Screening crystals that contain vanadium for a target density

Which of 9 crystals that contain vanadium has a density of 10.56 g/cm³, within 0.30 g/cm³? We calculate the density with vdW-DF-C09 in SIESTA 5.4.2, one candidate at a time. The following table lists the candidates together with their known mean atomic mass.

| candidate | structure | mean atomic mass (u) |
|---|---|---|
| TaNb2VO10 | Pm | 41.3 |
| TaVO5 | P-1 | 44.6 |
| Li2VSbO6 | R-3 | 28.3 |
| NbV2RuO8 | C2/m | 35.3 |
| NaV2HO6 | R3 | 22.2 |
| HfVN2 | Pmmn | 64.4 |
| V2RuRe | Heusler | 97.3 |
| VBrClO | Imm2 | 45.6 |
| VWO4 | I-4m2 | 49.8 |

Earlier results for crystals that contain vanadium show that those with a higher mean atomic mass mostly have a higher density, and we use this to guide the choice.

The first candidate is NaV2HO6, and its density comes out as 3.46 g/cm³. Because the last result is too low, the next choice is HfVN2, a crystal with a higher mean atomic mass (64.4 u). It gives 10.71 g/cm³. The result is within the tolerance, so this is the crystal we were looking for.